Which of these 8 films that contain aluminium reaches an ionisation energy of 5.81 eV? A miss of up to 0.09 eV is allowed. We compute the ionisation energy of one candidate after another, using PBEsol in SIESTA.

We start from known values. Earlier calculations give the mean nearest-neighbour distance listed here for each candidate.

```
candidate          crystal structure                    film  mean nearest-neighbour distance (Å)
AlP(10-10)                  wurtzite                  16.8 Å                               2.3540
LiAlO2(11-20)                   R-3m                   8.4 Å                               1.8948
CaAl2Si2(11-20)                    –  8 Å, Ca at the surface                               2.5855
Al2BiAs(11-20)                   R3m                   8.6 Å                               2.5445
Al2O3(11-20)                     R-3                   7.2 Å                               1.8140
ScAlN2(110)                   P4/mmm                   4.3 Å                               2.0534
SrCaAl4Si4(11-20)                  –  8 Å, Sr at the surface                               2.5911
InAlSb2(11-20)                  P3m1                   4.5 Å                               2.6836
```

Earlier results for films that contain aluminium show a pattern. Those with a larger mean nearest-neighbour distance mostly have a lower ionisation energy. This guides our choice.

1. First up is ScAlN2(110), with a result of 3.46 eV.
2. This is below the target. Next comes Al2O3(11-20), whose mean nearest-neighbour distance is smaller: 1.8140 Å. It gives 7.40 eV.
3. Drawing a straight line through the last two results suggests a mean nearest-neighbour distance of about 1.9106 Å. Next is LiAlO2(11-20), which comes nearest with 1.8948 Å. It returns 5.82 eV.

So this crystal is the one sought. We stop here.